Using PBE in Quantum ESPRESSO, the maximum atomic spin moment of 12 films with (010) faces is calculated one at a time until one comes to 4.354 μB, within 0.100 μB. From earlier calculations, the mean nearest-neighbour distance of each candidate is already known. Here they are:

```
candidate      crystal structure                    film  mean nearest-neighbour distance (Å)
Ni2Pt(010)                P2_1/m                   5.3 Å                                2.460
Na2MnCl4(010)               Pbam                   6.0 Å                                2.561
TiRuO4(010)                 Cmmm                   6.7 Å                                1.892
TiTaO4(010)                 Cmmm                   6.8 Å                                1.955
MnIrSi(010)                 Pnma                   3.9 Å                                2.445
Ti2CrN3(010)                Immm                   6.3 Å                                2.047
VBiN2F2(010)                Cmmm                  11.3 Å                                2.000
CoCu3Ag(010)                Imm2                   7.3 Å                                2.537
CrAs(010)                      –  7 Å, As at the surface                                2.469
MnFeCo2(010)                Immm                   8.1 Å                                2.424
ScMnAu4(010)                C2/m                   3.6 Å                                2.663
Fe3Co5W2(010)                  –  10 Å, W at the surface                                2.450
```

Earlier results for films with (010) faces show that those with a larger mean nearest-neighbour distance mostly have a larger maximum atomic spin moment, so I used that to guide the choice.

1. The first calculation, for TiRuO4(010), gave 0.880 μB.
2. That is too low, so the next candidate has a larger mean nearest-neighbour distance: Na2MnCl4(010), with 2.561 Å. It gave 4.339 μB.

That matches the target of 4.354 μB within the tolerance, so this is the crystal I was looking for. It took two runs to find it.